This section determines the pressure for which Zr3PbO4F6 (Fm-3m) has a minimum direct gap of 3.469 eV, with a tolerance of 0.001 eV. The calculations were done with the unnamed code at the PBEsol level. Only the settings 0, 4, 8, 12 and 16 GPa can be run.

At 8 GPa, the calculated value is 3.434 eV. Too low. With a single point the direction is undetermined, so 0 GPa is tried next and gives 3.469 eV. The deviation from the target is within the tolerance, which ends the search.